**Locating the biaxial strain in the (100) plane at which Co5Ir (Amm2) reached the desired strain normal to the plane**

In this section, the biaxial strain in the (100) plane was sought at which the strain normal to the plane of Co5Ir (Amm2) reached 1.07 % to within 0.10 %. The runs were made with SevenNet-l3i5 in SevenNet. No settings other than -2, -1, +1 and +2 % could be used for the runs.

Starting at +1 %, the calculation gave -0.57 %. The current result was too low. As a crystal that is stretched in a plane usually gets thinner across it, the setting was moved to -1 %, where the value came out at 0.54 %. By a linear estimate through the last two points, the target lay at about -2.0 %. At -2 %, the nearest setting that could be used, the result was 1.07 %. This lay within the tolerance of the target, and the search ended there after three runs.

The complete record of runs, in the order in which they were made, is given in the following table.

```
strain (%)  normal strain (%)
1                       -0.57
-1                       0.54
-2                       1.07
```